**Searching single layers for a given electron affinity**

I searched 11 single layers for an electron affinity of 4.960 eV, with a tolerance of 0.100 eV, calculating one candidate at a time with PBEsol in Quantum ESPRESSO. Before these calculations, the geometries had already been relaxed with PBE.

Here is the band gap for each candidate, taken from earlier calculations:

| candidate | band gap (eV) |
|---|---|
| NbReWS6 | 1.305 |
| PtSnS4 | 1.192 |
| TiSe2 | 0.520 |
| MgO | 3.026 |
| TiS2 | 0.665 |
| Hf4PtSe2S8 | 0.965 |
| GeP | 1.543 |
| CdPbO2 | 1.535 |
| HfSnS4 | 0.283 |
| SnPbCl4 | 2.402 |
| SnPbBr4 | 2.150 |

For single layers, earlier results show that those with a larger band gap mostly have a smaller electron affinity, so I used that to guide the choice.

1. I began with SnPbBr4. Its electron affinity comes out at 4.419 eV.
2. To bring the value up, GeP is chosen for its smaller band gap (1.543 eV). Result: 4.146 eV.
3. That result for GeP goes against the trend, so the band gap alone doesn't decide it. I continued from this point. To bring the value up, Hf4PtSe2S8 is chosen for its smaller band gap (0.965 eV). Result: 4.993 eV.

This crystal is the one I was searching for.